Finding a target maximum zone-centre phonon frequency without LO shift among crystals of space group Cm

A maximum zone-centre phonon frequency without LO shift of 731.45 cm⁻¹, within 20.00 cm⁻¹, is looked for among 11 crystals of space group Cm. Candidates are calculated singly with r2SCAN in the unnamed code.

The table below gives the known mean atomic mass of every candidate.

```
candidate    mean atomic mass (u)
ZrHfTi2O8                      41
B4SbAsP2                       38
Al4SbP3                        40
ZnCd3HgS5                      76
Ga4SbAsP2                      67
AlGaO3                         29
ScZnCuSe3                      68
ZnAu2SnSe3S                   106
AlGaIn2P4                      56
Mg2PbTe2Se                     98
Tl3AsSe2S                     125
```

The candidates were chosen with the help of a trend seen in earlier results for crystals of space group Cm: where the mean atomic mass is higher, the maximum zone-centre phonon frequency without LO shift is mostly lower.

The first candidate is AlGaO3, for which 805.56 cm⁻¹ is obtained.

The result is above the target. Al4SbP3, whose mean atomic mass is higher (40 u), is calculated next, and 436.30 cm⁻¹ is obtained.

Following a straight line through the last two results, a mean atomic mass of about 31 u should fit. B4SbAsP2, with 38 u, is the nearest remaining and gives 768.16 cm⁻¹.

Search outcome: no match. According to the guiding rule and the values computed so far, the wanted crystal should have a mean atomic mass in the range 38 u to 40 u. No candidate left untested falls within this range. The closest value, 768.16 cm⁻¹, was given by B4SbAsP2.